### Mg2C3 (Pnnm): adjusting biaxial strain in the (001) plane to reach a set mean nearest-neighbour distance

The question was at which biaxial strain in the (001) plane the mean nearest-neighbour distance of Mg2C3 (Pnnm) reaches 1.6970 Å, within 0.0010 Å. We answered it with PET-OMat-S calculations in UPET 0.3.1. Runs were only possible at -2, -1, 0, +1 and +2 %.

A first run was made at 0 % and gave 1.6821 Å. Because stretching a crystal usually moves its atoms apart and the last result was too low, the next setting followed directly: +2 %. Its run gave 1.6977 Å. It lay within the tolerance, and the search stopped there. Between the runs, interpolation placed exactly 1.6970 Å at about +1.91 %.